The question is at which biaxial strain in the (001) plane the volume per atom of K2Te (antifluorite) reaches 47.77 Å³, within 0.10 Å³. Calculations with PBE in SIESTA answer it. No runs can be made at settings other than -2, -1, 0, +1 and +2 %.

The first setting is 0 %. It yields 46.50 Å³. The current value is too low. It is known that stretching a crystal usually gives it more volume. The next setting is chosen on that basis. The run uses +2 %. It gives 47.77 Å³. The condition is fulfilled. No further runs are needed.